### A search over the pressure for a target c-axis thermal expansion coefficient at 300 K in Al4C3 (R-3m)

The aim is a c-axis thermal expansion coefficient at 300 K of 3.6 ×10⁻⁶/K for Al4C3 (R-3m), within 0.1 ×10⁻⁶/K, by changing the pressure. Each setting was calculated with PET-OMAD-S, using UPET 0.3.1. One thing to be aware of is that the setting cannot be varied freely. Runs are possible at 0, 5, 10, 15 and 20 GPa and at no other values.

I started at 0 GPa, which gives 5.9 ×10⁻⁶/K.

Starting at an extreme setting has a useful consequence here: the value was too high, so every remaining candidate lies on the same side. The next run used 5 GPa and returned 5.3 ×10⁻⁶/K.

A straight line through the last two runs reaches the target at about 19.2 GPa. The nearest setting available is 20 GPa, which gives 3.6 ×10⁻⁶/K.

That is within the tolerance, so the search stops here.